At which strain along [001] under uniaxial stress does the uniaxial stress of ScNbNi2 (Pm) reach -0.81 GPa, within 0.20 GPa? This section answers the question with MACE-MPA-0 calculations in MACE. Calculations are available only at -3, -1.5, +1.5 and +3 %.

Beginning at +1.5 %, the calculation returns 0.99 GPa. It is known that more stretching needs more tensile stress. Given a result that is too high, the search continued with -3 %, which gave -1.90 GPa. A straight line through the previous two results crosses the target at about -1.3 %. Taking the nearest available setting, -1.5 %, yields -0.87 GPa. This meets the target -0.81 GPa within the tolerance, and no further run is needed.